This exercise looks for a formation energy of -1.80 eV/atom, within 0.07 eV/atom, among 9 crystals of space group Pmn2_1. Candidates are run one after the other with PBEsol in SIESTA.

Previous calculations provide the volume per atom of each candidate. The table lists them.

| candidate | volume per atom (Å³) |
|---|---|
| PdPtGe2 | 16.221 |
| HfWO5 | 14.102 |
| ZrSiSnC | 16.852 |
| NiPdGe2 | 14.725 |
| Mg2GaAgS4 | 22.217 |
| MoSnO4 | 11.975 |
| Ga4CdAu | 19.243 |
| CoNiSi2 | 11.675 |
| HfTiN | 13.634 |

Earlier results for crystals of space group Pmn2_1 show that those with a larger volume per atom mostly have a higher formation energy. This guides the choice of the next candidate.

1. We start with HfTiN and obtain a formation energy of -1.53 eV/atom.
2. This is too high, so the next candidate has a smaller volume per atom: MoSnO4, with 11.975 Å³. It gives -1.76 eV/atom.

The search ends with this crystal, which meets the target after two runs.